The question was which of 9 films with (001) faces comes to an ionisation energy of 6.73 eV, within 0.09 eV. I calculated the ionisation energy one candidate at a time with revTPSS in VASP. Before these calculations, the structures were relaxed with PBEsol. For each candidate, the band gap is known from earlier calculations. Here they are:

\begin{tabular}{lrrr}
\hline
candidate & crystal structure & film & band gap (eV) \\
\hline
Ta3In3Te4O8(001) & – & 8 Å, Te at the surface & 0.25 \\
CaF2(001) & Pnma & 13.9 Å & 6.79 \\
SnO2(001) & rutile & 8.0 Å & 0.72 \\
SnS2(001) & Fd-3m & 5.2 Å & 1.56 \\
Na3AlP2(001) & Ibam & 4.5 Å & 0.93 \\
Zn3SbP5(001) & – & 14 Å, Sb at the surface & 1.31 \\
NaClO3(001) & P2\_1/m & 6.2 Å & 5.69 \\
ZrHfO4(001) & P2\_1/c & 5.4 Å & 3.84 \\
CaBr2(001) & Pnnm & 10.8 Å & 4.80 \\
\hline
\end{tabular}

Earlier results for films with (001) faces show that those with a larger band gap mostly have a higher ionisation energy, and I used this to guide the choice.

The first candidate was Zn3SbP5(001), with an ionisation energy of 4.41 eV. The value fell short, so I went on to CaBr2(001), whose band gap of 4.80 eV is larger. It came out at 6.52 eV. The last two results, joined by a straight line, point to a band gap of about 5.15 eV. Among the remaining crystals NaClO3(001) is closest, with 5.69 eV, and it gave 6.78 eV. That makes this crystal the one being looked for, and the search stops here.